## Selecting among crystals that contain selenium by Young's modulus

The aim is to find which of 14 crystals that contain selenium has a Young's modulus of 77.09 GPa, to within 2.00 GPa. The Young's modulus is calculated with PBE in GPAW, one candidate at a time.

Previous calculations give the volume per atom for each of the candidates. These values are set out in the table that follows.

| candidate | structure | volume per atom (Å³) |
|---|---|---|
| InSe | rock salt | 25.807 |
| Zn2SeS | P3m1 | 21.787 |
| Rb2K2Se3S3 | Cm | 32.278 |
| Ca2WSeO8 | I-4 | 13.230 |
| CdPb3Se4 | Pm-3m | 28.430 |
| Ga2CdSe4 | I-4 | 27.036 |
| Al2CdSe4 | spinel | 23.474 |
| Mg3TeSeS | P3m1 | 27.812 |
| MnSe | I-4m2 | 24.471 |
| K4SeS | P4/mmm | 36.344 |
| MgTiSe3 | R-3 | 22.570 |
| ZnCdSeS | R3m | 24.637 |
| ZnHgSe2 | P3m1 | 27.058 |
| ScPb3Se4 | Pm-3m | 27.899 |

The choice is guided by earlier results for crystals that contain selenium: within that group, those with a larger volume per atom mostly show a lower Young's modulus.

For ScPb3Se4, the first candidate, the Young's modulus comes out at 58.25 GPa.

The value is too low. A crystal with a smaller volume per atom is taken next, Al2CdSe4 (23.474 Å³), and gives 69.31 GPa.

On a straight line through the two latest results, the target corresponds to a volume per atom of about 20.361 Å³. Among the remaining candidates Zn2SeS is nearest, with 21.787 Å³. Its value is 76.30 GPa.

This crystal matches the target within the tolerance and is the one sought.